**The thickness of a film with (110) faces at which MgCdSe2 (I-42d) reaches a target minimum direct gap**

This entry records a search for the thickness of a film with (110) faces that brings the minimum direct gap of MgCdSe2 (I-42d) to 3.616 eV, with a tolerance of 0.030 eV. Each run uses PBE0@PBE in GPAW. The crystal structures were relaxed beforehand with PBEsol. Runs can be carried out at 4.2, 8.5, 12.7 and 17 Å, and nowhere in between.

A first run at 4.2 Å yields 4.028 eV. With the first result too high at an end of the range, only one side of the settings was left to try. Setting 8.5 Å came next and yielded 3.623 eV. The result is within the tolerance, and no further runs are needed.